**Finding the share of Pt replaced by Cu that gives CoPtO2 (R-3m) a desired mean nearest-neighbour distance**

We want to find the share of Pt replaced by Cu at which CoPtO2 (R-3m) has a mean nearest-neighbour distance of 1.9041 Å, to within 0.0020 Å, using PET-OMAD-S calculations in UPET 0.3.1. Calculations are available only at the following settings: 0, 25, 50, 75 and 100 %.

The first run, at 25 %, gives 1.9005 Å. This is too low, and from one run alone we cannot tell which way to go. A second run at 75 % gives 1.8774 Å. Since that step took us further from the target, we turn round and try 0 %. It yields 1.9101 Å. Between 0 % and 25 % the result passes through 1.9041 Å, but no available setting lies close enough to it. The best we can offer is 25 %, which gives 1.9005 Å. If the results change linearly between the two settings, the target would be met at about 16 %.

The following table gathers the runs described in this section, arranged in the order in which they were performed.

```
share replaced (%)	mean nearest-neighbour distance (Å)
25	1.9005
75	1.8774
0	1.9101
```